## Screening crystals that contain potassium for a target formation energy

This search goes through 14 crystals that contain potassium, one at a time, until one shows a formation energy of -2.22 eV/atom within 0.10 eV/atom. Method: PBEsol in GPAW. Mean nearest-neighbour distance of each candidate, from earlier calculations:

```
candidate       structure  mean nearest-neighbour distance (Å)
KTaO3                Cmcm                               2.0229
CsKSe        half-Heusler                               3.4665
CsKNa2             P4/mmm                               4.1481
K3MoCl6             Fm-3m                               2.7253
KCu4S3             P4/mmm                               2.4275
K3Br2Cl             P-6m2                               3.2096
K4TaAlCl12           R-3m                               2.5110
K2CuBiF6           P4/mmm                               2.3256
Rb2KScF6             I4/m                               2.2365
KZnAs        half-Heusler                               2.8984
KBr             rock salt                               3.2737
KTiO3                P4mm                               2.0154
K3Na3Li6As4            Cm                               2.7348
K2Sn2TeC             P3m1                               2.8078
```

For crystals that contain potassium, earlier calculations found a higher formation energy mostly where the mean nearest-neighbour distance is larger. The next candidate is picked on that basis.

1. First candidate: K2Sn2TeC, with a formation energy of 0.25 eV/atom.
2. Since the value is too high, KTaO3 is tried next for its smaller mean nearest-neighbour distance of 2.0229 Å. It gives -2.47 eV/atom.
3. Since the value is too low, Rb2KScF6 is tried next for its larger mean nearest-neighbour distance of 2.2365 Å. It gives -3.31 eV/atom.
4. Rb2KScF6 breaks the rule of thumb: its result lies further from the target. The mean nearest-neighbour distance does not settle everything, and the search continues. To raise the result, the next crystal has a larger mean nearest-neighbour distance: K3Na3Li6As4, at 2.7348 Å. Its calculation gives -0.43 eV/atom.
5. The last two results give a linear estimate of about 2.4251 Å for the mean nearest-neighbour distance. Among the remaining crystals KCu4S3 is closest, at 2.4275 Å. It gives -0.45 eV/atom.
6. That is too high, so the next candidate should have a smaller mean nearest-neighbour distance: K2CuBiF6, with 2.3256 Å, which gives -2.15 eV/atom.

That matches the target of -2.22 eV/atom within the tolerance. Search done after six runs.